Picking a crystal from crystals that contain sulfur by its density

This search aims to find which of 12 crystals that contain sulfur reaches a density of 2.891 g/cm³, to within 0.100 g/cm³. The calculations use PET-MAD-S 1.6+D3(BJ) in UPET 0.3.1, one crystal after another. The table below lists the mean atomic mass of each candidate, which is already known.

| candidate | structure | mean atomic mass (u) |
|---|---|---|
| Zn3SeS2 | Imm2 | 56.5 |
| H6C14SN2OF2 | P-1 | 11.1 |
| In6Te2SeS3 | Cm | 93.3 |
| BS | R-3m | 21.4 |
| CdS | P6_3mc | 72.2 |
| Mo2TeSe2S | P2_1/m | 84.9 |
| BiSbS3 | R3m | 85.4 |
| GeSnSe2S2 | Pm | 68.9 |
| Rb2S | antifluorite | 67.7 |
| Mg2SO | P4/mmm | 24.2 |
| Ca2ZrHfS6 | R3 | 54.2 |
| Ca2SeS | P4/mmm | 47.8 |

The choice is guided by a trend seen in earlier results for crystals that contain sulfur: those with a higher mean atomic mass mostly have a higher density as well. The search starts with Zn3SeS2, which gives 4.636 g/cm³. The value lies above the target. A lower mean atomic mass is needed, and BS, with 21.4 u, gives 2.639 g/cm³. Drawing a straight line through the two latest results suggests a mean atomic mass of roughly 25.8 u. The nearest remaining candidate is Mg2SO, at 24.2 u, which yields 2.945 g/cm³. This result is close enough to the target of 2.891 g/cm³, which makes this crystal the one sought.